# Adjusting strain along the line at right angles to a shortest lattice vector under uniaxial stress to reach a target mean nearest-neighbour distance in ZrHfBr2N2 (single layer)

Goal: find the strain along the line at right angles to a shortest lattice vector under uniaxial stress at which the mean nearest-neighbour distance of ZrHfBr2N2 (single layer) equals 2.3416 Å to within 0.0005 Å. Method: LDA calculations in VASP 6.6.1. Only the following settings can be used in a run: 0, +1.5, +3 and +6 %.

The first setting tried is 0 %, which gives 2.3517 Å. The result of the first run, made at the edge of the range of settings, was above the target. This leaves settings on one side only. Of these, +3 % is run next, with the result 2.3493 Å. The target is not yet reached, but the direction is correct. The next setting is +6 %, which gives 2.3418 Å. The run at +6 % gives 2.3418 Å and meets the target. In total, three runs were made.